## Finding the share of Te replaced by Se at which TaVTe8 (P422) has the desired density

Calculations with PBE, run in GPAW 26.7.0, are used to find the share of Te replaced by Se that gives TaVTe8 (P422) a density of 6.79 g/cm³ within 0.01 g/cm³. Calculations are possible at 0, 37.5, 50, 87.5 and 100 % and at no other settings.

The initial run at 87.5 % gives a value of 6.49 g/cm³.

Since the result lies below the target and the direction is not yet known, a second run is made at 37.5 %, giving 6.83 g/cm³.

Since the results at 37.5 % and 87.5 % bracket the target, 50 % is taken next. The result is 6.77 g/cm³.

Result: no setting found. The target (6.79 g/cm³) lies between the values from 37.5 % and 50 %, two neighbouring settings, and both miss the tolerance. The closest value is 6.77 g/cm³, from 50 %. A linear estimate between them gives about 46 %.

A summary of the runs, in the sequence in which they were made, is given below.

| share replaced (%) | density (g/cm³) |
|---|---|
| 87.5 | 6.49 |
| 37.5 | 6.83 |
| 50 | 6.77 |